### Searching crystals of two elements for a given minimum optical phonon frequency

Using MACE-MPA-0 in MACE, I calculate the minimum optical phonon frequency of one candidate at a time until one of 17 crystals of two elements reaches 68 cm⁻¹, within 10 cm⁻¹. The following table lists the bulk modulus for every candidate, as known from earlier calculations.

```
candidate,bulk modulus (GPa)
FeAu4 (R-3m),128.41
V7Cu (I4/mmm),157.66
NbW6 (C2/m),346.40
Li9Sn4 (P6_3/mmc),27.12
TiPd3 (Cu3Au type),193.67
TaW3 (P4_2/mmc),258.19
Al2Ru (Fddd),184.03
Mg4Ni3 (C2/m),67.68
Mg2Ag5 (C2/m),69.59
TiCu (Pmma),120.66
ScPt3 (Cu3Au type),193.02
Ni3Au (Imm2),167.53
VAu (P4/nmm),146.63
MgB2 (P6/mmm),160.39
PtP2 (C2/c),158.89
LaGa2 (P6/mmm),62.69
ZrS (WC type),194.37
```

Within crystals of two elements, the earlier data show that a higher bulk modulus usually means a higher minimum optical phonon frequency. This guides which crystal I look at next.

The first candidate is MgB2. Its minimum optical phonon frequency comes out as 328 cm⁻¹.

Since the value is too high, I choose a crystal with a lower bulk modulus, namely Li9Sn4 at 27.12 GPa. Its result is 23 cm⁻¹.

A linear estimate based on the last two results points to a bulk modulus of about 46.78 GPa. With 62.69 GPa, LaGa2 is the closest candidate left. It gives 41 cm⁻¹.

A straight line through the last two results puts the target at a bulk modulus of about 116.04 GPa. Of the crystals left, TiCu comes nearest, with 120.66 GPa, and it gives 86 cm⁻¹.

Fitting a straight line through the two latest results, I estimate a bulk modulus of about 97.47 GPa. No remaining crystal is closer than Mg2Ag5, with 69.59 GPa, which gives 67 cm⁻¹.

With this crystal I have found the one with 68 cm⁻¹, after five runs in all.